Worked exercise: setting the net spin moment per atom of VAlBi (P3_112) through the share of Bi replaced by Sb

The exercise asked at which share of Bi replaced by Sb the net spin moment per atom of VAlBi (P3_112) reached 0.149 μB, within 0.004 μB. Calculations with PBE in VASP 6.6.1 were used to answer it. The available settings were 0, 33.3, 66.7 and 100 %, and no calculations were made between or beyond them.

A first run was made at 33.3 %. It gave 0.204 μB.

The value was too high. Since one run could not tell us the direction, we tried 66.7 % next and obtained 0.173 μB.

From the last two runs, a linear estimate put the target at about 93 %. The nearest setting we could use was 100 %. It gave 0.149 μB.

This was within the tolerance of the target, and the search ended after three runs.